Using VASP and PBEsol, a series of runs was performed on AlCo (CsCl type) to locate the share of Co replaced by Ir at which its density equals 9.0 g/cm³ within 0.4 g/cm³. The setting may take the values 0, 33.3, 66.7 and 100 % and no others.

A first calculation at 100 % gives a value of 13.6 g/cm³.

The value from the first run, taken at an end of the range, was too high. Since the search cannot go further in that direction, it proceeds to 33.3 %, where the value is 9.0 g/cm³.

This agrees with the target of 9.0 g/cm³ within the tolerance, and the search ends after two runs.